Which of 12 crystals of space group Cc has a minimum direct gap of 0.7 eV, within 0.1 eV? To answer this, the minimum direct gap was calculated one candidate at a time using r2SCAN in GPAW.

The mean atomic mass of every candidate is already known and is listed in the table below.

```
candidate  mean atomic mass (u)
Na4PbO3                   43.39
GaIn2Sb3                 110.77
SiGeSnO6                  35.05
ZnSiAsP                   49.84
TiSiN2O                   23.99
YMg2NbO6                  32.64
HfSnO4                    60.20
ZrSiN2O                   32.66
AlIn2P3                   58.26
ZnSnAsP                   72.50
MgZn3O4                   35.56
AlAgSeS                   61.47
```

Since earlier results for crystals of space group Cc show that a higher mean atomic mass generally comes with a smaller minimum direct gap, this was used as a guide in the search. The search begins with HfSnO4, for which the calculation gives 4.5 eV. This is too high, so the next candidate should have a higher mean atomic mass: GaIn2Sb3, with a mean atomic mass of 110.77 u, which gives 0.2 eV. The value is below the target, so the search moves to a candidate with a lower mean atomic mass. This is ZnSnAsP, whose mean atomic mass is 72.50 u, and it gives 0.8 eV. Since this result lies within the tolerance, this crystal is the one being looked for, and the search was complete after three runs.